**Tuning the lattice parameter a of Cd2Sn2TeS3 (Pmmm) by pressure**

This study addressed the pressure required for a lattice parameter a of 4.020 Å in Cd2Sn2TeS3 (Pmmm), within 0.003 Å. The lattice parameter a was calculated with WC using SIESTA. Only the settings 0, 1, 2, 3 and 4 GPa were available for the calculations.

The search began at 0 GPa, which gave 4.039 Å. The next step followed from the fact that pressure usually shortens the lattice parameters. Given that the value so far was too high, 2 GPa was evaluated and produced 4.003 Å. A linear estimate based on the last two runs gave about 1.1 GPa, and the next calculation was made at the nearest setting, 1 GPa. It gave 4.021 Å. This value fell within the tolerance, so the search was concluded after three runs.